## Finding the thickness of a film with (010) faces at which NiGe (Pnma) reaches a target density of states near the Fermi level

The task is to find the thickness of a film with (010) faces at which NiGe (Pnma) has a density of states near the Fermi level of 0.67 states/eV per atom, to within 0.01 states/eV per atom. Each run uses PBE in VASP. Runs can only be done at 3.5, 5.2, 7 and 8.7 Å. Nothing in between is available.

A first run at 5.2 Å gives a value of 0.57 states/eV per atom.

With the value too low and no trend from one run, the next calculation at 3.5 Å gives 0.67 states/eV per atom. That is close enough to the target of 0.67 states/eV per atom, so the search stops here after two runs.